### Screening crystals that contain selenium for a given Debye temperature

The aim is to find, among 14 crystals that contain selenium, a crystal whose Debye temperature is 356.2 K to within 8.0 K. The Debye temperature was computed with PET-OMat-S in UPET, one candidate at a time. The table below lists the mean atomic mass of each candidate, which is already known.

| candidate | structure | mean atomic mass (u) |
|---|---|---|
| SrLi4Se2I2 | P4/mmm | 58.6 |
| Sn4Te2SeS5 | Cm | 80.8 |
| Sn3PbSe2S2 | P4/mmm | 98.2 |
| La4Se3S | Pm-3m | 103.1 |
| MnCrSe2 | P-3m1 | 66.2 |
| LiCrSeS | Cm | 42.5 |
| Pb2SeS | P4/mmm | 131.4 |
| Ni2SeS | P-6m2 | 57.1 |
| Mg5Se4S | R3m | 46.9 |
| Ni3SeS | R32 | 57.4 |
| Cd2Hg3Te4Se | Cm | 141.6 |
| Pb8Te4SeS3 | R-3m | 146.4 |
| Hg2TeSe | R3m | 151.9 |
| NbBiSe4 | Cm | 103.0 |

Among crystals that contain selenium, a higher mean atomic mass mostly goes with a lower Debye temperature, according to earlier results. This guides which candidate to try next.

A first calculation for Sn4Te2SeS5 gives 214.8 K.

The value lies below the target. A crystal with a lower mean atomic mass is therefore next: LiCrSeS, whose mean atomic mass is 42.5 u. It gives 351.4 K.

The search is complete: this is the crystal being looked for.